**Solving for the pressure at which Li2HfF6 (P-31m) reaches a target mean nearest-neighbour distance**

The target is a mean nearest-neighbour distance of 1.980 Å for Li2HfF6 (P-31m), within 0.004 Å. The setting to vary is the pressure. Each run uses HISS+SOC in the unnamed code. Only the following settings can be computed: 0, 3, 6 and 9 GPa.

At 0 GPa, the first run yields 2.011 Å. The value so far is too high. We know that pressure usually brings the atoms closer together. The next setting is therefore 6 GPa. It gives 1.951 Å. A straight line through the last two runs reaches the target at about 3.1 GPa. The nearest available setting is 3 GPa. It gives 1.981 Å. This is close enough. The search is complete after three runs.